The task is to pick out, among 11 crystals that contain antimony, one with an effective electron mass of 0.21 mₑ, within 0.03 mₑ. Each candidate is calculated in turn with WC in SIESTA. The table below gathers the band gap of each candidate, taken from earlier calculations.

\begin{tabular}{lrr}
\hline
candidate & structure & band gap (eV) \\
\hline
Al6SbAs5 & Cm & 1.04 \\
NaSbSeO & R3m & 1.34 \\
KSbF6 & P4\_2/mcm & 4.45 \\
Al5SbAs3P & Cm & 0.72 \\
Na3Sb & P6\_3/mmc & 0.45 \\
Al5Sb4As & R3m & 0.44 \\
LiSbSe2 & R-3m & 0.55 \\
Al4Sb3P & P-43m & 0.86 \\
TaSbO5 & I4mm & 1.37 \\
Ca6SbAsN2 & Fm-3m & 0.51 \\
Na4HgSb2 & R-3m & 0.71 \\
\hline
\end{tabular}

Earlier results for crystals that contain antimony offer a useful guide: among them, a larger band gap mostly goes with a larger effective electron mass. That pattern shapes the choice of which candidate to try.

1. First in line is Na3Sb, with a calculated effective electron mass of 0.07 mₑ.
2. The value lies below the target. A larger band gap is needed, and Al4Sb3P, with 0.86 eV, gives 0.20 mₑ.

This is within the tolerance of the target value, so this crystal is the answer.